**Which share of Co replaced by Hf gives Co (fcc) the lattice parameter a we want**

What share of Co replaced by Hf puts the lattice parameter a of Co (fcc) at 3.577 Å? Within 0.005 Å is good enough. We try settings one by one with PET-OMat-S in UPET 0.3.1. Runs are possible at 0, 3.7, 6.25 and 12.5 %. That's the full list.

The first run is at 12.5 %, and it gives 3.623 Å.

The first run used the extreme setting. Its value came out too high. That leaves one direction. We try 3.7 % and get 3.552 Å.

Put a straight line through those two points. The target sits at roughly 6.8 %. We run 6.25 %, the nearest setting, and get 3.575 Å.

3.575 Å at 6.25 %. That's close enough to 3.577 Å, and we stop after three runs.